This search covers 13 crystals of three elements, and the aim is a maximum zone-centre phonon frequency without LO shift of 355.32 cm⁻¹ within 20.00 cm⁻¹. Candidates are calculated one by one with LDA in SIESTA 5.4.2. Each candidate's mean nearest-neighbour distance, known from earlier calculations, appears in the following table.

```
candidate  structure  mean nearest-neighbour distance (Å)
GaInN2         P-4m2                                2.005
MgHgS2        P6_3mc                                2.471
YGaN2           R-3m                                2.236
MoSeO6        P4/mmm                                1.877
InCuSe2         P3m1                                2.433
MgHg2S3         P3m1                                2.489
Ba2ZnN2       I4/mmm                                2.131
CaAs2C          R-3m                                2.064
Zn2SeS          P3m1                                2.345
MgGeN2          P3m1                                1.876
Cu2TeSe        P-6m2                                2.570
InTlP2           R3m                                2.552
TiSnCl6        Fm-3m                                2.366
```

The choice draws on earlier results for crystals of three elements: those with a larger mean nearest-neighbour distance mostly show a lower maximum zone-centre phonon frequency without LO shift.

1. The first candidate is MoSeO6, with a maximum zone-centre phonon frequency without LO shift of 736.76 cm⁻¹.
2. The value lies above the target, so the search turns to a larger mean nearest-neighbour distance and takes YGaN2, at 2.236 Å. This gives 598.66 cm⁻¹.
3. Since the result is above the target, the next candidate has a larger mean nearest-neighbour distance. The choice is MgHgS2 (2.471 Å), which gives 383.73 cm⁻¹.
4. The last two results, joined by a straight line, point to a mean nearest-neighbour distance near 2.502 Å. Next is MgHg2S3, whose mean nearest-neighbour distance of 2.489 Å is closest, and it gives 355.72 cm⁻¹.

This crystal is the one the search was looking for, found after four runs.